### Which of the crystals of space group P2 has the desired mean nearest-neighbour distance?

We search among 11 crystals of space group P2 for one whose mean nearest-neighbour distance equals 2.713 Å to within 0.040 Å. Each candidate is calculated in turn, using r2SCAN in VASP. For each candidate, the mean atomic mass is known in advance, as shown in the following table.

```
candidate  mean atomic mass (u)
ZrHf2TiO8                 52.01
TaNbSi4                   64.37
LaLuTa2O8                 66.98
ZrTaVSi6                  54.63
SiGe3O8                   31.16
NbSiO4                    30.83
HfSiGeO6                  41.69
AlCuMo2S8                 44.91
W5Mo3                    150.88
LaScTa2O8                 56.15
ZrTaWSi6                  69.39
```

For crystals of space group P2, earlier results suggest that the mean atomic mass and the mean nearest-neighbour distance tend to rise together: a higher mean atomic mass mostly comes with a larger mean nearest-neighbour distance. This guides the choice of candidates.

For the first candidate, TaNbSi4, the mean nearest-neighbour distance is found to be 2.569 Å.

Because the last value is too low, the next candidate should have a higher mean atomic mass. LaLuTa2O8, at 66.98 u, is chosen and yields 1.987 Å.

With LaLuTa2O8, the value moved away from the target rather than toward it. This shows that the mean atomic mass is not the only factor, and the search goes on. Being below the target, the result points toward a higher mean atomic mass, so we calculate W5Mo3 (150.88 u) and find 2.739 Å.

With that, the search is over, since this crystal matches the target within the tolerance after three runs.